The task is to find the thickness of a film with (10-11) faces that brings the minimum direct gap of MgSiO3 (R-3) to 3.477 eV, within 0.010 eV. Each run is a calculation with LDA in VASP 6.6.1. Only the settings 3.9, 7.8, 11.7 and 15.6 Å can be computed. Values between them are not available.

A first calculation at 3.9 Å yields 2.916 eV.

The value from the first run is too low. That run used the outermost setting, so nothing lies further in that direction. We therefore turn to 11.7 Å, and obtain 3.448 eV.

The step was in the right direction but too small. The next setting is 15.6 Å. There the value is 3.480 eV.

This is within the tolerance. No further run is needed.